We want to find, among 9 films that contain sodium, a crystal with an ionisation energy of 3.460 eV, allowing 0.100 eV either way. The ionisation energy is calculated for one candidate after another with PBEsol in GPAW 26.7.0.

Before we start, it helps to look at the band gap of each candidate, which is known from earlier calculations.

| candidate | crystal structure | film | band gap (eV) |
|---|---|---|---|
| NaAs(100) | P2_12_12_1 | 5.9 Å | 0.31 |
| Na2ZnSnO4(010) | C2/m | 6.3 Å | 1.28 |
| NaAgH2F4(010) | C2/m | 7.0 Å | 2.77 |
| Na4H3F(110) | P4/mmm | 7.1 Å | 3.47 |
| NaSnN(11-20) | P6_3mc | 10.0 Å | 0.73 |
| Na2HCl(11-20) | – | 7 Å, Cl at the surface | 3.33 |
| BaNa2S2(11-20) | P-3m1 | 9.1 Å | 2.47 |
| KNa2Cl3(010) | Immm | 14.8 Å | 4.95 |
| NaCuSe(100) | P4/nmm | 6.0 Å | 0.35 |

When we look at earlier results for films that contain sodium, a larger band gap tends to go with a higher ionisation energy. That gives us a sensible way to choose.

1. First up is Na2ZnSnO4(010), for which we obtain 5.061 eV.
2. We are above the target, so we go to NaCuSe(100), whose band gap of 0.35 eV is smaller. This gives 3.515 eV.

We are now close enough to the target of 3.460 eV, and this crystal is the one we wanted.